The aim is to locate the pressure for which CdTe (zinc blende) has a lattice parameter a of 6.466 Å, accurate to 0.010 Å, and Quantum ESPRESSO 7.5 calculations at the PBE level serve this purpose. Because runs can be performed only at 0, 1.5, 3 and 4.5 GPa, the discussion that follows is confined to these settings.

Starting at 0 GPa, one obtains 6.615 Å. The result so far was too high, and since pressure usually shortens the lattice parameters, the next run used 3 GPa, which gave 6.460 Å. The result is therefore close enough to the target, and the search concluded after two runs.